The task is to find the biaxial strain in the (110) plane at which Zn2TeS (P-4m2) has a density of 4.958 g/cm³, within 0.007 g/cm³. For this, calculations are made with rev-vdW-DF2 in CP2K 2026.2. It should be kept in mind that runs are possible at -2.25, -1.5, -0.75 and 0 % and at no other settings.

The search is started at 0 %, where 4.907 g/cm³ is obtained. So far the result is too low. It is known that stretching a crystal usually lowers its density. Accordingly, −0.75 % is tried next, and 4.938 g/cm³ is obtained. A linear estimate from the last two runs puts the target at about −1.23 %. Since the nearest setting that can be used is −1.5 %, the next run is made there. It gives 4.971 g/cm³. Settings −1.5 % and −0.75 % are neighbours, and their results enclose the target, 4.958 g/cm³. Neither of them is close enough, so the search ends without a match. The best result, 4.971 g/cm³, is given by −1.5 %. By linear interpolation, the target would be reached at about −1.20 %.

All runs described above are listed in the table below, in the order in which they were made.

```
strain (%),density (g/cm³)
0,4.907
-0.75,4.938
-1.5,4.971
```